## Matching a target Fermi velocity among crystals that contain silicon

Calculations with r2SCAN in the unnamed code were made for one candidate after another, to find among 9 crystals that contain silicon one with a Fermi velocity of 7.895 ×10⁵ m/s within 0.200 ×10⁵ m/s. Values of the volume per atom, taken from earlier calculations, were available for all candidates and are listed below.

| candidate | structure | volume per atom (Å³) |
|---|---|---|
| NiSi | P6_3/mmc | 15.1 |
| CoSi2 | fluorite | 12.5 |
| NiSi | rock salt | 13.0 |
| Si3C | R3m | 14.7 |
| WSiC2 | R3m | 11.6 |
| VSiC2 | R3m | 10.9 |
| NbSiC2 | R3m | 12.3 |
| NiSi2 | fluorite | 13.0 |
| MoSiC2 | R3m | 11.6 |

Among crystals that contain silicon, a larger volume per atom had mostly gone with a higher Fermi velocity in earlier results, and the candidates were chosen accordingly.

1. The first candidate was NbSiC2, with a Fermi velocity of 3.362 ×10⁵ m/s.
2. The value lay below the target. NiSi (P6_3/mmc), with a larger volume per atom of 15.1 Å³, was calculated next and gave 7.747 ×10⁵ m/s.

This crystal was the one sought, and no further candidates were examined.